### Candidates for a given c-axis product of resistivity and mean free path among crystals of space group I4_1md

It is to be found which of 9 crystals of space group I4_1md reaches a c-axis product of resistivity and mean free path of 26.63 ×10⁻¹⁶ Ω m² to within 0.60 ×10⁻¹⁶ Ω m². For this, PBEsol calculations in the unnamed code are run on one candidate at a time.

The volume per atom of each candidate, as known from earlier calculations, is listed in the following table.

| candidate | volume per atom (Å³) |
|---|---|
| VMoN | 10.9 |
| BaAlGe | 27.1 |
| ZrMoC | 14.4 |
| TiSiN | 11.0 |
| WMoC | 12.1 |
| LiAlGe | 20.3 |
| WMoN | 11.8 |
| TiMoSi | 15.8 |
| TiWN | 11.7 |

Among crystals of space group I4_1md, a larger volume per atom has mostly been found together with a larger c-axis product of resistivity and mean free path in earlier results. The choice of the next candidate is guided by this. A first calculation was made for ZrMoC, giving 23.89 ×10⁻¹⁶ Ω m². The value is too low. The search moves to a larger volume per atom. For TiMoSi, with 15.8 Å³, the result is 26.84 ×10⁻¹⁶ Ω m². This crystal is therefore taken to be the one sought, and the search is concluded after two runs.